Determination of the pressure that yields a prescribed change in volume per atom in CuPt (R-3m)

A sequence of runs with PET-OMAD-S in UPET 0.3.1 is carried out to identify the pressure at which the change in volume per atom of CuPt (R-3m) equals −2.8 % within 0.2 %. The settings considered here are restricted to 3, 6, 9 and 12 GPa.

The first run, at 3 GPa, yields −1.4 %. Since the result at the outermost setting already exceeded the target, only settings on one side were left. The calculation was then repeated with 9 GPa, which gave −3.9 %.

A linear estimate from the last two runs places the target near 6.4 GPa. The closest setting available is 6 GPa, and it yields −2.7 %. The result is therefore sufficiently close to the target of −2.8 %, and no further runs were needed.

All runs described above are listed in the table below in the order in which they were performed.

<table>
<tr><th>pressure (GPa)</th><th>change in volume (%)</th></tr>
<tr><td>3</td><td>−1.4</td></tr>
<tr><td>9</td><td>−3.9</td></tr>
<tr><td>6</td><td>−2.7</td></tr>
</table>